The question is which of 9 films that contain aluminium has a minimum direct gap of 2.57 eV, to within 0.10 eV. To answer it, we calculate the minimum direct gap candidate by candidate, using PBEsol in Quantum ESPRESSO.

Here is the mean nearest-neighbour distance for each candidate, as found in earlier calculations:

| candidate | crystal structure | film | mean nearest-neighbour distance (Å) |
|---|---|---|---|
| CaAl2Si2(11-20) | P-3m1 | 4.1 Å | 2.56 |
| LiAlO2(001) | P4_12_12 | 9.4 Å | 1.77 |
| AlGa4Sb5(11-20) | R3m | 4.3 Å | 2.61 |
| YAlO3(100) | Pnma | 5.3 Å | 1.91 |
| AlGa2N3(010) | Imm2 | 14.2 Å | 1.89 |
| AlBN2(010) | Cm | 6.8 Å | 1.56 |
| AlGaIn2N4(11-20) | R3m | 6.7 Å | 1.94 |
| AlGa3As3P(11-20) | R3m | 7.9 Å | 2.40 |
| AlGa2In2P5(11-20) | R3m | 6.0 Å | 2.38 |

Here is a helpful pattern from earlier results: among films that contain aluminium, the minimum direct gap mostly falls as the mean nearest-neighbour distance rises. So we let the mean nearest-neighbour distance guide our choice. For LiAlO2(001), the first one we try, the minimum direct gap is 3.82 eV. We are above the target, which points to a larger mean nearest-neighbour distance. The next candidate is AlGa2In2P5(11-20), with a mean nearest-neighbour distance of 2.38 Å, and it gives 0.64 eV. The linear estimate from the last two results is a mean nearest-neighbour distance of about 2.01 Å. Among those left, AlGaIn2N4(11-20) is nearest at 1.94 Å, and its result is 0.96 eV. Since the result is too low, the next candidate should have a smaller mean nearest-neighbour distance. We take AlGa2N3(010) (1.89 Å) and get 2.22 eV. Here the search comes to an end without a hit. To see why, look at the range: based on what we have computed and the rule behind the search, the mean nearest-neighbour distance should sit between 1.77 Å and 1.89 Å. Every candidate still left lies outside it. Of the crystals we did compute, AlGa2N3(010) came closest, with 2.22 eV.